### Searching among crystals that contain sulfur for a given minimum direct gap

One of 12 crystals that contain sulfur is wanted whose minimum direct gap is 4.420 eV within 0.100 eV. The minimum direct gap comes from AM05 runs in VASP 6.6.1, one crystal per run. Before the property calculations, each structure was relaxed with PBEsol.

The mean atomic mass of each candidate, known beforehand, is listed below.

```
candidate	mean atomic mass (u)
Ga2Cu2Te3S (C2)	85
Cd4TeS3 (Cm)	84
Ge3Te2S (Cm)	84
SnSO4 (Pnma)	36
MgCd2Se2S (Cmc2_1)	73
CdS (wurtzite)	72
MgPb2Se2S (Cmc2_1)	105
Pb3SeS2 (P-3m1)	127
ZnCdSeS (P3m1)	72
Zn4TeS3 (Cm)	61
SrSO3 (P2_1/m)	34
NaNbS2 (P6_3/mmc)	45
```

Among crystals that contain sulfur, a higher mean atomic mass has mostly gone with a smaller minimum direct gap in earlier results, and the search uses this.

First run: Pb3SeS2, giving 0.257 eV. The value falls short of the target, so the next candidate has a lower mean atomic mass. NaNbS2, at 45 u, gives 1.436 eV. Too low, so next comes a crystal with a lower mean atomic mass: SrSO3, at 34 u. It gives 4.386 eV. This crystal matches the target value 4.420 eV, so the search stops after three runs.